This search covers 10 crystals that contain titanium. The goal is a formation energy of -0.9605 eV/atom, within 0.0800 eV/atom. Candidates are calculated one at a time with PBEsol in the unnamed plane-wave code.

The table below lists the mean nearest-neighbour distance of each candidate from earlier calculations.

```
candidate  structure  mean nearest-neighbour distance (Å)
Ti2CN           R-3m                                2.123
ScTi5          P-62m                                2.863
TiRuWC        P6_3mc                                2.240
MgTi2       P6_3/mmc                                2.741
HfTi4N5         R-3m                                2.126
HfTiSi        P4/nmm                                2.670
Ti2SiC        Pmc2_1                                2.186
Ba2TiFeO6     P4/mmm                                2.102
TiNiSi          Pnma                                2.375
LaTiGe2         Cmcm                                2.710
```

Among crystals that contain titanium, a larger mean nearest-neighbour distance mostly goes with a higher formation energy. This is known from earlier results. It guides the choice of candidates. We begin with MgTi2, which gives 0.2961 eV/atom. Too high. We move to a smaller mean nearest-neighbour distance and choose TiNiSi (2.375 Å). The result is -0.9176 eV/atom. This is the crystal we were looking for. The search stops here.